Screening of crystals of space group I-42m by elastic constant C33

Among 14 crystals of space group I-42m, a crystal with an elastic constant C33 of 49.5 GPa, within 2.0 GPa, is sought. Calculations with PET-MAD-S 1.6+D3(BJ) in UPET are carried out for one candidate after another. The mean nearest-neighbour distance of each candidate, known from earlier calculations, is listed in the following table.

\begin{tabular}{lr}
\hline
candidate & mean nearest-neighbour distance (Å) \\
\hline
GaCd2CuS4 & 2.35 \\
AlCd2AgSe4 & 2.48 \\
AlAgHg2Te4 & 2.69 \\
Li2AgPSe4 & 2.34 \\
Li2GaInS4 & 2.33 \\
CdCu2SiSe4 & 2.37 \\
CdAg2SnTe4 & 2.78 \\
Zn2GaCuS4 & 2.29 \\
Cu2AgPSe4 & 2.34 \\
GaCd2AgS4 & 2.37 \\
Be2GaCuS4 & 2.16 \\
AlCd2AgTe4 & 2.69 \\
Cu2HgSiS4 & 2.23 \\
AlCd2AgS4 & 2.36 \\
\hline
\end{tabular}

In the earlier results for crystals of space group I-42m, the elastic constant C33 was mostly lower for crystals whose mean nearest-neighbour distance is larger. This trend guided the order in which candidates were examined.

The calculation for the first candidate, AlCd2AgTe4, yields 53.4 GPa.

With the result too high, CdAg2SnTe4 is taken next, as its mean nearest-neighbour distance of 2.78 Å is larger. It gives 50.8 GPa.

The target of 49.5 GPa is matched within the tolerance by this crystal, and the search was closed after two runs.